This search looks for the pressure that gives La3Si2 (P4/mbm) a mean nearest-neighbour distance of 2.8099 Å. The tolerance is 0.0020 Å. Each run uses LDA in VASP 6.6.1. The search is limited to 0, 1, 2, 3 and 4 GPa. Runs cannot be made at any other setting.

A first calculation at 0 GPa gives 2.8534 Å. The value so far is too high. It is known that pressure usually brings the atoms closer together. The next setting is therefore 1 GPa. It gives 2.8413 Å. A straight line through the last two runs reaches the target at about 3.6 GPa. The nearest available setting is 4 GPa. It gives 2.8087 Å. Result at 4 GPa: 2.8087 Å. It meets the target. The search needed three runs.